The aim is to find which of 10 crystals of four elements has an effective electron mass of 0.8 mₑ within 0.1 mₑ. Calculations with revTPSS in VASP treat the candidates one after the other. The crystal structures come from a prior relaxation with r2SCAN. Earlier calculations provide the band gap of each candidate, listed in the following table.

\begin{tabular}{lrr}
\hline
candidate & structure & band gap (eV) \\
\hline
Al7Sb2As2P3 & R3m & 0.3 \\
ScInCu2O4 & P2/m & 1.4 \\
BaSn2PbO6 & P4/mmm & 1.4 \\
Li2TaBiO6 & R3 & 1.8 \\
Ba3Nb2SnO9 & P6\_3/mmc & 1.8 \\
Sc2TaNbO8 & P2 & 3.8 \\
MgCu2SiSe4 & Pmn2\_1 & 1.1 \\
Ba3CaPd2O6 & C2 & 0.6 \\
Mg2Cd4Se3S3 & P3m1 & 1.3 \\
AlInCu2O4 & P2/m & 1.1 \\
\hline
\end{tabular}

We select candidates using earlier results for crystals of four elements, in which a larger band gap mostly accompanies a larger effective electron mass.

The first candidate is Mg2Cd4Se3S3, whose effective electron mass comes out at 0.2 mₑ. To bring the value up, we move to Li2TaBiO6, which has a larger band gap (1.8 eV). Its result is 0.7 mₑ. The value matches the target of 0.8 mₑ within the tolerance, so this crystal ends the search after two runs.